Ga2AsP (P3m1), mean nearest-neighbour distance. Want 2.4068 Å, within 0.0007 Å. Will scan biaxial strain in the (0001) plane. r2SCAN calculations in VASP. We can compute at 0, +1.5, +3 and +4.5 % and at no other settings.

At 0 % the value is 2.3865 Å. +1.5 % is next, because stretching a crystal usually moves its atoms apart and the value so far is too low. It gives 2.3999 Å. Step helped, but too small. Continued to +4.5 %. Value: 2.4086 Å. The target sits between +1.5 % and +4.5 %. So +3 % next. Value: 2.4068 Å. The result is within the tolerance. The search is finished after four runs.

The runs above, listed in order:

```
strain (%)	mean nearest-neighbour distance (Å)
0	2.3865
1.5	2.3999
4.5	2.4086
3	2.4068
```